**Control of the band gap of PbI2 (single layer) by way of the biaxial strain in its plane**

This search looks for the biaxial strain in its plane at which the band gap of PbI2 (single layer) equals 2.47 eV, with a tolerance of 0.01 eV. The calculations are done with PBE in GPAW. Only the settings -1, 0, +1 and +2 % can be computed.

The search begins at 0 %, which gives 2.50 eV. A second point is needed, as the first is too high and says nothing about the trend. At +1 % the value is 2.47 eV. This is within the tolerance, and the search ends.